# Density of Na2PdC2 (P-3m1) as a function of pressure

Target: a density of 3.440 g/cm³ (tolerance 0.030 g/cm³) for Na2PdC2 (P-3m1), adjusted through the pressure. Method: SevenNet-0, SevenNet. Within this data set, the setting takes the values 0, 2.5, 5 and 10 GPa only.

The first run, at 0 GPa, gives 3.187 g/cm³. Because pressure raises the density and the present value is too low, setting 2.5 GPa was taken next. It gave 3.432 g/cm³. This meets the target within the tolerance, so the search terminates.